This section asks which pressure gives K2TaCl6 (Fm-3m) a density of states near the Fermi level of 0.731 states/eV per atom, within 0.005 states/eV per atom, and answers it with PBEsol calculations in Quantum ESPRESSO 7.5. Calculations can be done at 0, 0.5, 1 and 2 GPa and at no other setting.

The first run, at 0 GPa, gives 0.786 states/eV per atom. A value that is too high at the outermost setting leaves a single direction open. The search therefore continues with 1 GPa and obtains 0.731 states/eV per atom. The result lies close enough to 0.731 states/eV per atom, so the search stops after two runs.